Candidates: 10 crystals of three elements. The volume per atom of each is calculated in turn with PBE+D3(BJ) in VASP 6.6.1 until one reaches 18.067 Å³ within 0.800 Å³.

The table below gives the mean atomic mass of every candidate, which is known beforehand.

| candidate | mean atomic mass (u) |
|---|---|
| Mo3Te2S4 (Cm) | 74.6 |
| BaMg2Bi2 (P-3m1) | 120.8 |
| ZrTeSe (Pm) | 99.3 |
| CsSnBr3 (cubic perovskite) | 98.3 |
| Ga2CO (R3m) | 41.9 |
| HgPbO2 (Pmma) | 109.9 |
| BiSbS2 (P3m1) | 98.7 |
| ZnGeN2 (R3m) | 41.5 |
| GaHgTe2 (P-6m2) | 131.4 |
| NbAsI (P3m1) | 98.2 |

Within crystals of three elements, earlier results link a higher mean atomic mass to a larger volume per atom in most cases. The selection relies on this.

1. The search starts with CsSnBr3, which gives 38.974 Å³.
2. Since the value exceeds the target, ZnGeN2 is chosen next for its lower mean atomic mass of 41.5 u. Result: 11.691 Å³.
3. The last value is too low. Moving to a higher mean atomic mass, the next candidate is Mo3Te2S4, with 74.6 u. It gives 19.379 Å³.
4. The last value is too high. Moving to a lower mean atomic mass, the next candidate is Ga2CO, with 41.9 u. It gives 12.557 Å³.

Search closed without a match. The results so far and the search rule place the wanted crystal at a mean atomic mass between 41.9 u and 74.6 u. None of the untried candidates falls in that interval. Closest result: Mo3Te2S4, at 19.379 Å³.